### Finding the biaxial strain in the (0001) plane that gives Pt2Sn2SeS7 (P3m1) the wanted volume per atom

For Pt2Sn2SeS7 (P3m1) we search for the biaxial strain in the (0001) plane that gives a volume per atom of 20.100 Å³ within 0.010 Å³. Each run is a PBE+D3(BJ) calculation in VASP 6.6.1. Only -2.25, -1.5, -0.75 and 0 % are available as settings for a run.

At 0 % the result is 20.378 Å³. Our last value was too high, and since stretching a crystal usually gives it more volume, we know where to look next. The run at -1.5 % gives 20.198 Å³. A straight line through the last two runs reaches the target at about -2.32 %. The nearest setting we can use is -2.25 %, and it gives 20.094 Å³. The result lies within the tolerance, and we stop the search at this point.